The task is to find, among 10 crystals of space group I-4, one whose effective electron mass equals 2.5 mₑ to within 0.1 mₑ. Candidates are calculated one after another with PBEsol, using VASP 6.6.1.

Earlier calculations provide the minimum direct gap of each candidate, as listed below.

```
candidate,minimum direct gap (eV)
AlGa4Sb5,0.294
ZnCu2GeS4,0.649
LiGePO4,3.009
ScGaIn2N4,1.584
GaAuSnS4,0.804
GaIn2BAs4,0.439
Zn2InPN4,1.873
LuYV2O8,2.608
Al2GaInN4,2.051
ZrSnSe4,1.064
```

In crystals of space group I-4, as earlier calculations show, a larger minimum direct gap mostly coincides with a larger effective electron mass. The search takes this tendency as its guide.

Calculated first, ScGaIn2N4 has an effective electron mass of 0.3 mₑ.

Since the value is too low, the next candidate should have a larger minimum direct gap. LiGePO4, with 3.009 eV, gives 3.9 mₑ.

The target should lie near a minimum direct gap of 2.455 eV, by a straight line through the last two results. LuYV2O8 has 2.608 eV, the nearest value left. The calculation gives 2.5 mₑ.

The result identifies this crystal as the one sought, which concludes the search.